We look for the share of Ga replaced by Al that brings the volume per atom of Ga4Sb3P (P-43m) to 26.59 Å³. A deviation of 0.02 Å³ is allowed. The method is HSE06, in VASP 6.6.1. We can run the calculation at 0, 25, 50, 75 and 100 % only.

Start at 50 %. The result is 26.72 Å³. This is too high. One run does not show which way to go. So a second run is made at 75 %. It gives 26.80 Å³. A linear estimate from the last two runs gives about 9 %. The closest setting we can use is 0 %. The result is 26.56 Å³. The target is between the values at 0 % and 50 %. We try 25 % and get 26.64 Å³. No setting meets the target. The settings 0 % and 25 % are neighbours, and 26.59 Å³ lies between their results. Neither is close enough. The nearest is 0 %, which gives 26.56 Å³. Linear interpolation puts the target at about 9 %.